### Which biaxial strain in the (100) plane brings SiGe3O8 (P2/m) to the wanted density?

The task is to find the biaxial strain in the (100) plane that brings the density of SiGe3O8 (P2/m) to 5.58 g/cm³, within 0.01 g/cm³. Calculations with PBE in GPAW 26.7.0 answer it. We restrict the search to -1, 0, +1 and +2 %, since the setup allows runs at these settings only.

We start at 0 % and get 5.54 g/cm³. The current value is too low, and stretching a crystal usually lowers its density. The next run therefore uses -1 % and returns 5.59 g/cm³.

That meets the tolerance, and the search for 5.58 g/cm³ ends here. If we interpolate between the runs, exactly 5.58 g/cm³ falls at about -0.80 %.